The question for B2PN (Cmm2) is this: at which pressure does its volume per atom come to 11.61 Å³, within 0.06 Å³? Calculations with r2SCAN+D3(BJ) in VASP will tell us. The calculations, however, can be carried out only at 0, 1, 2, 3 and 4 GPa, so any answer has to come from among these settings.

The first run, at 0 GPa, gives 12.86 Å³.

So far the result is too high. Physics tells us that pressure lowers the volume per atom, and following that hint we move to 1 GPa, where the value comes out at 12.43 Å³.

Fitting a straight line to the last two points, we expect the target at about 2.9 GPa, so the next run is at 3 GPa, the nearest available setting. It yields 11.84 Å³.

A linear estimate from the last two runs places the target near 3.8 GPa. The nearest setting we can use is 4 GPa, and there the calculation gives 11.62 Å³.

With 11.62 Å³ at 4 GPa, the target of 11.61 Å³ is reached, and the search ends after four runs.